The task here is to find the biaxial strain in its plane at which the minimum direct gap of MoTe2 (single layer) comes to 1.255 eV, within 0.009 eV. We answer it by calculation with PBEsol in VASP. For this question the available settings are -1, -0.5, 0, +0.5 and +1 %, and the answer must be drawn from among them.

At 0 %, the starting point, the result is 1.206 eV. Since the value is too low and a single run gives no direction, a further run follows at +0.5 %. It gives 1.161 eV. Drawing a straight line through the last two results, we expect the target at about -0.54 %. The closest setting we can use is -0.5 %. It gives 1.251 eV. This lies within the tolerance of the target, so the search ends after three runs.